For SrTaNb2O6 (Amm2), the volume per atom depends on biaxial strain in the (100) plane. The aim is a value of 12.54 Å³, within 0.02 Å³. The calculations are done with r2SCAN in the unnamed code. The settings at which a calculation may be performed are restricted to -3, -2, -1 and 0 %.

The search begins at 0 %. There the value is 12.74 Å³.

So far the result was too high. It is known that stretching a crystal usually gives it more volume. That pointed to −1 % as the next setting. The run gave 12.55 Å³. This is within the tolerance. The search ends here.